The share of Si replaced by Sn at which Si3Ge3N8 (P-6) reaches a given bulk modulus

For Si3Ge3N8 (P-6), which share of Si replaced by Sn gives a bulk modulus of 173 GPa, within 5 GPa? Each run is a PBE calculation in the unnamed code. Only the following settings are available: 0, 33.3, 66.7 and 100 %.

Start at 0 %. Result: 200 GPa.

The first run used a setting at one end of the range. Its result was too high. Only settings on one side remain. The next run uses 33.3 % and gives 175 GPa. This lies within the tolerance. The search ends.